Let me now determine at which strain along [100] under uniaxial stress the band gap of Si3Ge3N8 (C2) equals 2.63 eV to within 0.01 eV. I calculate it with PBE, running GPAW. My calculations are limited to the following settings: 0, +1.2, +2.4 and +3.6 %.

My first calculation is at 0 %. It gives 2.77 eV. My first run used a setting at one end of the range, and the value came out too high. That leaves settings on one side only, so I try +1.2 % next, which gives 2.73 eV. The linear estimate from the last two runs is about +4.2 %. The nearest setting I can use is +3.6 %, and there I obtain 2.49 eV. From a straight line through the two latest points I estimate about +2.2 %. So I run at +2.4 %, the nearest setting available, and find 2.63 eV. This is near enough to 2.63 eV, and the search is finished.